Tuning the minimum direct gap of ZnCl2 (R-3m) by number of layers

At which number of layers does the minimum direct gap of ZnCl2 (R-3m) come to 4.10 eV? The answer is found by calculations with rev-vdW-DF2 in Quantum ESPRESSO. A deviation of up to 0.02 eV is accepted. Calculations are restricted to the settings 1, 2, 3 and 4 layers.

The first run is at 1 layer. It gives 4.40 eV. The first run used the setting at one end of the range, and its value is too high. Only settings on one side of it remain. The next run uses 2 layers. It gives 4.22 eV.

The change moved the value toward the target without reaching it. The next run continues in the same direction, at 3 layers. It gives 4.14 eV. The last step went in the right direction but not far enough. The next run goes further, to 4 layers. It gives 4.10 eV. The target of 4.10 eV is reached within the tolerance. The search stops after four runs.